The aim is to identify, among 11 films with (110) faces, one with a surface energy of 0.520 J/m² (within 0.080 J/m²), calculating candidates one after another with r2SCAN in GPAW. The mean nearest-neighbour distance of each candidate, known from earlier calculations, is listed in the following table.

```
candidate	crystal structure	film	mean nearest-neighbour distance (Å)
InCuSe2(110)	I-42d	4.1 Å	2.439
VCoSi(110)	half-Heusler	11.4 Å	2.281
YN(110)	rock salt	10.3 Å	2.276
Cs2IBr(110)	P4/mmm	15.5 Å	3.777
TiRhAs(110)	half-Heusler	10.3 Å	2.475
BP(110)	zinc blende	6.4 Å	1.913
RbBr(110)	rock salt	7.4 Å	3.410
BeS(110)	zinc blende	15.5 Å	2.082
ZnS(110)	zinc blende	7.6 Å	2.269
Li2S(110)	antifluorite	8.1 Å	2.409
MgSnAs2(110)	I-42d	8.6 Å	2.574
```

Among films with (110) faces, a larger mean nearest-neighbour distance has mostly gone with a lower surface energy in earlier results, and the choice of candidates follows this trend.

The search opens with InCuSe2(110), whose surface energy comes out at 0.361 J/m². Since the value is below the target, the next choice is Li2S(110), whose mean nearest-neighbour distance is smaller at 2.409 Å. The result is 0.580 J/m². This matches 0.520 J/m² within the tolerance, and the search ends with this crystal.